The aim is the share of Mg replaced by Cd at which SrMg2BiSb (P3m1) has a band gap of 1.37 eV, within 0.04 eV. Runs with HSE06 in the unnamed code are used to find it. The crystal structures were relaxed beforehand with r2SCAN. The available settings are limited to 0, 25, 50 and 75 %.

A first calculation at 25 % yields 1.21 eV. The value is below the target. To find the direction, a second run is made at 50 %, giving 0.84 eV. The last step went the wrong way, so the next run is on the other side, at 0 %. It gives 1.38 eV. This meets the target of 1.37 eV within the tolerance, and the search stops after three runs. Interpolating between the runs places exactly 1.37 eV at about 1.5 %.